The question is at which biaxial strain in the (001) plane the in-plane stress of ZrHf3Si4 (Pm) reaches -3.1 GPa, within 0.7 GPa. This is answered by calculations with PBE in CP2K 2026.2. Runs can only be performed at the following settings: -2.4, -1.2, +1.2 and +2.4 %.

Starting at +2.4 %, the result is 6.1 GPa. The value so far is too high. Since more stretching needs more tensile stress, the next run uses +1.2 %, which gives 3.2 GPa.

From a straight line through the two most recent results, the target should be met near -1.4 %. The run was made at -1.2 %, the nearest possible setting, giving -3.5 GPa. This falls within the tolerance, so the search is complete after three runs.

The table below lists every run mentioned above, in the sequence in which the runs were made.

```
strain (%)  in-plane stress (GPa)
2.4                           6.1
1.2                           3.2
-1.2                         -3.5
```